Goal: find the pressure at which the lattice parameter a of ReMoS6 (P4/m) reaches 5.8960 Å, within 0.0060 Å. Calculations with PBEsol in VASP 6.6.1 are used to answer this. Of all possible settings, only 0, 2, 4, 6 and 8 GPa can be used in a run.

At 0 GPa, the first calculation returns 5.9525 Å.

Because pressure usually shortens the lattice parameters, a value that is too high means stepping toward 4 GPa. Result: 5.8934 Å.

That is within tolerance, so the search stops here.